**Screening crystals that contain selenium for a given density**

A density of 4.2 g/cm³, within 0.1 g/cm³, is the target. The 8 candidates are crystals that contain selenium, and each is calculated individually with PBEsol in GPAW 26.7.0. The following table lists the mean atomic mass, which is known for every candidate.

\begin{tabular}{lr}
\hline
candidate & mean atomic mass (u) \\
\hline
Sn2TeSeS2 (Pm) & 84.7 \\
Ge2Sn4Te3Se3 (P3m1) & 103.3 \\
Na6SeC (P-6m2) & 28.6 \\
AlPbAsSe (P4/mmm) & 97.0 \\
LiZnPSe4 (I-4) & 59.9 \\
MgPbSeS (P4/mmm) & 85.6 \\
Na2CdSnSe4 (C2/m) & 74.1 \\
Al3GaTeSeS2 (P1) & 52.7 \\
\hline
\end{tabular}

Earlier results for crystals that contain selenium point to a relation between mean atomic mass and density. A higher mean atomic mass mostly comes with a higher density. The search is guided by this relation. Beginning with AlPbAsSe, the calculated density is 6.9 g/cm³. Since the result is too high, LiZnPSe4 is chosen next for its lower mean atomic mass of 59.9 u. It yields 4.1 g/cm³. This value is within the tolerance. The search thus ends after two runs with this crystal.